Calculations with PBE+D3(BJ) in the unnamed plane-wave code, done one candidate at a time, were used to find which of 13 crystals that contain fluorine has a density of 6.57 g/cm³, within 0.20 g/cm³. Mean atomic mass is available for all candidates beforehand:

| candidate | mean atomic mass (u) |
|---|---|
| MgF2 (Pa-3) | 20.77 |
| PbF2 (fluorite) | 81.73 |
| BaZnSbF (P4/nmm) | 85.87 |
| OF3 (Im-3m) | 18.25 |
| Na2AgAsF6 (Fm-3m) | 34.28 |
| Ag2ClF (R-3m) | 67.55 |
| H2CClF (P2_1) | 13.70 |
| Na2F (CdI2 type) | 21.66 |
| CaF4 (I4/mmm) | 23.21 |
| BaBrF (PbFCl type) | 78.74 |
| MnF2 (CdI2 type) | 30.98 |
| CdF2 (P6_3mc) | 50.14 |
| CaF4 (Im-3m) | 23.21 |

Previous results for crystals that contain fluorine say that a higher mean atomic mass mostly means a higher density, at least within this group. The search relies on that.

First candidate: H2CClF, with a density of 1.62 g/cm³. Since the value is too low, a higher mean atomic mass is needed. PbF2, with 81.73 u, gives 7.68 g/cm³. Linear estimate from the last two points: mean atomic mass about 69.27 u. Nearest candidate left: Ag2ClF at 67.55 u. Result: 6.45 g/cm³. That is close enough to 6.57 g/cm³ to be within the tolerance, so this crystal is the one sought.